## Finding the biaxial strain in the (001) plane that gives Mg6Te5Se (Cmmm) the wanted density

I want to find the biaxial strain in the (001) plane at which Mg6Te5Se (Cmmm) has a density of 4.670 g/cm³, to within 0.009 g/cm³. The runs use LDA in CP2K. The calculations can be set up at 0, +0.8, +1.6 and +2.4 %, and at no other settings.

Starting at 0 %, the calculation gives 4.782 g/cm³. The value so far is too high. Since stretching a crystal usually lowers its density, the next run moves to +0.8 %, which gives 4.724 g/cm³.

The straight line through the two latest points crosses the target at roughly +1.54 %. At +1.6 %, the nearest setting, the value is 4.667 g/cm³. This meets the target of 4.670 g/cm³ within the tolerance, which ends the search.